**Finding a given ionisation energy within films with (100) faces**

Among 14 films with (100) faces, one with an ionisation energy of 5.05 eV, within 0.10 eV, is sought. Each candidate gets a separate LDA calculation in CP2K.

The band gap of every candidate is known from earlier calculations:

<table>
<tr><th>candidate</th><th>crystal structure</th><th>film</th><th>band gap (eV)</th></tr>
<tr><td>HgSO4(100)</td><td>Pmn2_1</td><td>9.8 Å</td><td>1.32</td></tr>
<tr><td>AlGaO3(100)</td><td>C2/m</td><td>11.8 Å</td><td>3.34</td></tr>
<tr><td>GaAlP2(100)</td><td>P-4m2</td><td>9.6 Å</td><td>0.83</td></tr>
<tr><td>GaInSeS(100)</td><td>Pmn2_1</td><td>5.8 Å</td><td>0.60</td></tr>
<tr><td>AlGa4Sb5(100)</td><td>Imm2</td><td>8.7 Å</td><td>0.59</td></tr>
<tr><td>RbAsC2N2(100)</td><td>–</td><td>9 Å, As at the surface</td><td>2.44</td></tr>
<tr><td>Zn5TeS4(100)</td><td>I-4m2</td><td>5.8 Å</td><td>1.20</td></tr>
<tr><td>LaAlO3(100)</td><td>I4/mcm</td><td>5.4 Å</td><td>3.73</td></tr>
<tr><td>SiO2(100)</td><td>–</td><td>8 Å, O at the surface</td><td>6.75</td></tr>
<tr><td>CaSO4(100)</td><td>Cmcm</td><td>10.5 Å</td><td>5.66</td></tr>
<tr><td>TiSiO4(100)</td><td>Cmmm</td><td>6.2 Å</td><td>3.20</td></tr>
<tr><td>Al2InSbAs2(100)</td><td>Imm2</td><td>10.5 Å</td><td>0.55</td></tr>
<tr><td>MgGe3SnO8(100)</td><td>–</td><td>10 Å, Sn at the surface</td><td>3.40</td></tr>
<tr><td>SiGe(100)</td><td>Iba2</td><td>6.8 Å, H-capped</td><td>0.61</td></tr>
</table>

In earlier results for films with (100) faces, those with a larger band gap mostly have a higher ionisation energy. The choice of candidate follows this trend.

The first candidate is HgSO4(100), with an ionisation energy of 7.76 eV.

Since the result lies above the target, Al2InSbAs2(100) comes next, with a smaller band gap of 0.55 eV. Its value is 5.01 eV.

This is the crystal the search was looking for.